# Finding a crystal with a chosen ionisation energy among films that contain strontium

This search goes through 13 films that contain strontium to find one with an ionisation energy of 5.877 eV within 0.100 eV. The calculations use LDA in GPAW, one crystal at a time.

The table below gives the band gap of the candidates, as obtained in earlier calculations.

\begin{tabular}{lrrr}
\hline
candidate & crystal structure & film & band gap (eV) \\
\hline
SrCa2S3(001) & – & 9 Å, Ca at the surface & 2.321 \\
BaSrSnO4(001) & – & 13 Å, Sr at the surface & 2.858 \\
SrF2(110) & fluorite & 12.0 Å & 5.760 \\
SrO(110) & rock salt & 9.0 Å & 1.687 \\
SrS(001) & rock salt & 8.9 Å & 2.306 \\
BaSrCuBrO2(11-20) & R3m & 6.1 Å & 1.300 \\
SrPb2S3(001) & – & 9 Å, Pb at the surface & 0.926 \\
Sr2CaF6(11-20) & P-3m1 & 3.9 Å & 6.009 \\
SrLiSb(010) & Pnma & 9.5 Å & 1.014 \\
Sr2TiSnO6(100) & I4/m & 5.5 Å & 3.125 \\
SrCd2Sn3O9(0001) & – & 15 Å, Sr at the surface & 1.687 \\
SrTiO3(100) & I4/mcm & 5.4 Å & 3.243 \\
Ba2SrS3(001) & – & 9 Å, Ba at the surface & 1.771 \\
\hline
\end{tabular}

In earlier results for films that contain strontium, crystals with a larger band gap were mostly found to have a higher ionisation energy. This is taken into account when selecting the next candidate.

1. A first calculation, for Ba2SrS3(001), yields 3.806 eV.
2. Since the value is too low, the next candidate is SrTiO3(100), with a larger band gap of 3.243 eV. Its result is 5.823 eV.

This crystal therefore meets the requirement, which completes the search.